Objective: find the biaxial strain in the (11-20) plane at which the band gap of GaInO3 (R3c) reaches 1.289 eV, within 0.030 eV. Method: PBEsol calculations in GPAW. The crystal structures were relaxed beforehand with a different method, PBE. Calculations can be carried out for -3, -1.5, 0, +1.5 and +3 % only, and at no other setting.

The first run, at -3 %, gives 1.562 eV. First run at an extreme setting: value too high. Remaining settings are all on one side. Next run: 0 %, result 1.375 eV.

By a linear estimate, the target lies at about +1.4 %. Running at the nearest available setting, +1.5 %, gives 1.242 eV. The results for the adjacent settings 0 % and +1.5 % enclose 1.289 eV, yet each lies outside the tolerance. The closest result belongs to +1.5 % and amounts to 1.242 eV. Joining the two results by a straight line gives an estimate of about +1.0 % for the target.